### Minimum direct gap of Bi2SeO5 (Aem2) as a function of biaxial strain in the (010) plane

For Bi2SeO5 (Aem2), we look for the biaxial strain in the (010) plane that gives a minimum direct gap of 2.923 eV within 0.006 eV. The minimum direct gap is calculated with rVV10, using the unnamed code. Only the following settings can be used in a run: 0, +1.5, +3 and +4.5 %.

The first run, at 0 %, gives 2.721 eV. The result of the first run, made at the edge of the range of settings, was below the target. This leaves settings on one side only. Of these, +3 % is run next, with the result 2.924 eV. This lies within the tolerance around the target, and the search is complete after two runs. Interpolated between the runs, the setting that gives exactly 2.923 eV is about +2.99 %.